This record addresses the following question: at which share of Si replaced by Ge does the shear modulus of SiC (zinc blende) reach 140.4 GPa, within 2.0 GPa? The answer is determined by calculations with PET-OMAD-S in UPET. Results exist for the settings 0, 25, 50, 75 and 100 % only. Intermediate settings were not computed.

The first run, at 50 %, gives 157.8 GPa. The result lies above the target. To establish the direction, a second calculation is performed at 75 %, which yields 150.0 GPa.

Continuing in the same direction, the calculation at 100 % gives 141.3 GPa. The search therefore ends, having required three runs in total.